There are 12 crystals that contain scandium to choose from, and the one wanted has a volume per atom of 30.30 Å³, to within 0.80 Å³. Its volume per atom is found by calculations with PBE in VASP 6.6.1, done for one candidate after another.

The following table gives the mean atomic mass of all candidates, which is known beforehand.

| candidate | mean atomic mass (u) |
|---|---|
| ScAl4N (Amm2) | 27.8 |
| Sc2GaAs3 (R-3m) | 64.1 |
| Sc3Ga2As (P4/mmm) | 58.2 |
| ScSi3 (P4mm) | 32.3 |
| SrScH6 (Pm) | 17.3 |
| Sc3AlP (Cmmm) | 38.6 |
| Sc2AlN3 (P4/mmm) | 26.5 |
| NaScTe2 (P4/mmm) | 80.8 |
| ScGa2N3 (P3m1) | 37.7 |
| ScSbTe4 (P4/mmm) | 112.9 |
| ScW (CsCl type) | 114.4 |
| Nd2ScCl2 (P-3m1) | 80.9 |

Previous results for crystals that contain scandium indicate that the volume per atom is mostly larger where the mean atomic mass is higher. This relation guided the search. The first candidate is SrScH6, and its volume per atom comes out as 9.23 Å³. Since the result is below the target, a crystal with a higher mean atomic mass is chosen next. This is ScSbTe4, whose mean atomic mass is 112.9 u, and it gives 31.77 Å³. This is too high, so the next candidate has a lower mean atomic mass: Nd2ScCl2, with 80.9 u. It gives 29.83 Å³. This is within the tolerance of the target, so this crystal is the one that was looked for.